# Finding the biaxial strain in the (010) plane that gives Si2GeSnO8 (Imm2) the wanted minimum direct gap

The target was a minimum direct gap of 2.774 eV for Si2GeSnO8 (Imm2), with a tolerance of 0.060 eV, and the setting to find was the biaxial strain in the (010) plane. All runs used r2SCAN in the unnamed plane-wave code. The crystal structures had been relaxed with PBEsol before these calculations. Runs were possible at -2, -1, 0, +1 and +2 % and at no other settings.

Starting at 0 %, I got 3.407 eV. Too high, and one point was not enough to know the direction. A second run at +2 % gave 2.799 eV. That was within the tolerance of the target, so the search stopped there.